Which of 8 crystals of space group Pnnm has a minimum direct gap of 2.368 eV, within 0.200 eV? The minimum direct gap is calculated with PBE0@PBE in GPAW 26.7.0, one candidate at a time. The crystal structures used here had been relaxed beforehand with PBEsol.

For each candidate, the mean atomic mass is known in advance. It is listed here.

```
candidate  mean atomic mass (u)
Ca3In2P4                  52.64
Mg3B2O6                   17.32
CaI2                      97.96
RuSe2                     86.34
CaBr2                     66.63
Ca3In2As4                 72.17
CaCl2                     36.99
RuTe2                    118.76
```

We can be guided by a trend seen before in crystals of space group Pnnm: those with a higher mean atomic mass mostly have a smaller minimum direct gap. A calculation for CaBr2 comes first and yields 6.764 eV. The result is above the target. The next candidate should have a higher mean atomic mass, so we take RuTe2 (118.76 u) and obtain 2.342 eV. That matches the target of 2.368 eV, and the search is complete.